Among 9 crystals that contain silicon, we look for one whose band gap comes to 3.12 eV within 0.10 eV, calculating the band gap with PBE in the unnamed code for one candidate after another.

Earlier calculations provide the mean nearest-neighbour distance for every candidate, as collected below.

| candidate | mean nearest-neighbour distance (Å) |
|---|---|
| ZrSiN2O (P2_1) | 1.76 |
| Si8GeSn2C5 (Cm) | 2.01 |
| Si3Ge3N8 (Cc) | 1.77 |
| Si4Ge3CO16 (C2) | 1.60 |
| Si4GePbN8 (Pm) | 1.78 |
| ZrCuSi2 (P4/nmm) | 2.55 |
| Co5Pt3Si8 (Cm) | 2.31 |
| Co2PdPtSi3Ge (Pm) | 2.35 |
| Si4Ge3Sn (P-43m) | 2.46 |

Earlier results for crystals that contain silicon show that those with a larger mean nearest-neighbour distance mostly have a smaller band gap. This guides the choice among the candidates.

The first candidate is ZrCuSi2, whose band gap comes out as 0.00 eV. Being too low, this points towards a smaller mean nearest-neighbour distance. The candidate Si8GeSn2C5, with a mean nearest-neighbour distance of 2.01 Å, gives 0.00 eV. Since the result falls short of the target, we turn to a smaller mean nearest-neighbour distance and take ZrSiN2O, with 1.76 Å, which gives 3.14 eV. This meets the target 3.12 eV within the tolerance, and the search among the crystals concludes after three runs.